# Lead-doped crystals: search by substitution energy

We search 13 lead-doped crystals for a substitution energy of 1.72 eV within 0.20 eV, running PET-OMat-S+D3(BJ) in UPET 0.3.1 for one candidate after another. For each candidate, the distance to the site's neighbours is already known from previous calculations:

| candidate | crystal structure | defect | mean distance to neighbours (Å) |
|---|---|---|---|
| Ga4TeSe2S | P3m1 | Pb-doped, cell of 32 atoms | 2.7328 |
| GaAl3N4 | P-43m | Pb-doped, cell of 32 atoms | 2.1578 |
| BiSbBr6 | R3 | Pb-doped, cell of 32 atoms | 3.0138 |
| LaAuO2 | P6_3/mmc | Pb-doped, cell of 32 atoms | 2.5312 |
| BiSbSe3 | R3m | Pb-doped, cell of 35 atoms | 3.0306 |
| BiSe | P-3m1 | Pb-doped, cell of 36 atoms | 3.0370 |
| AlIn5As6 | Cm | Pb-doped, cell of 48 atoms | 2.7216 |
| ScAlSe3 | P3m1 | Pb-doped, cell of 35 atoms | 2.8351 |
| SbAs3Te6 | P2_1/m | Pb-doped, cell of 40 atoms | 3.1155 |
| AlInP2 | Cm | Pb-doped, cell of 32 atoms | 2.6155 |
| NbZn2BiN4 | Pm | Pb-doped, −0.75% biaxial strain in the (010) plane, cell of 32 atoms | 2.4666 |
| Al3InAs4 | P-43m | Pb-doped, cell of 32 atoms | 2.7385 |
| ZnS | P6_3mc | Pb-doped, cell of 32 atoms | 2.7116 |

Among lead-doped crystals, a larger distance to the site's neighbours has mostly gone with a lower substitution energy in earlier results. The search uses this to pick candidates. For Pb-doped LaAuO2, the first candidate, the calculated substitution energy is 6.73 eV. Above the target, so the search turns to a larger distance to the site's neighbours. Pb-doped SbAs3Te6, at 3.1155 Å, yields -0.27 eV. A straight line through the two latest results suggests a distance to the site's neighbours of about 2.9494 Å. The next run is for Pb-doped BiSbBr6, at 3.0138 Å, and gives 0.15 eV. A straight line through the last two results puts the target at a distance to the site's neighbours of about 2.6336 Å. Of the remaining candidates, Pb-doped AlInP2 comes nearest (2.6155 Å) and gives 2.18 eV. A linear estimate from the last two results points to a distance to the site's neighbours near 2.7058 Å. The closest remaining candidate is Pb-doped ZnS, at 2.7116 Å, with a result of 2.06 eV. Too high. The next candidate, Pb-doped Al3InAs4, has a larger distance to the site's neighbours of 2.7385 Å and gives 1.66 eV. With this result, the sought crystal is found and the search is complete.